This section describes how I searched for the biaxial strain in the (001) plane at which the mean nearest-neighbour distance of GaN (zinc blende) equals 1.960 Å within 0.001 Å, with calculations at the CHGNet 0.3.0 level in the chgnet package. Only -2.4, -1.2, 0, +1.2 and +2.4 % can be used as settings.

I started at 0 %, which gives 1.964 Å.

At this point the result was too high. It is known that stretching a crystal usually moves its atoms apart, so the next run used -2.4 % and gave 1.957 Å.

A linear estimate from the last two points gives about -1.4 %, so I chose the nearest available setting, -1.2 %. This yields 1.960 Å.

The value is within the tolerance, so the search was complete after three runs.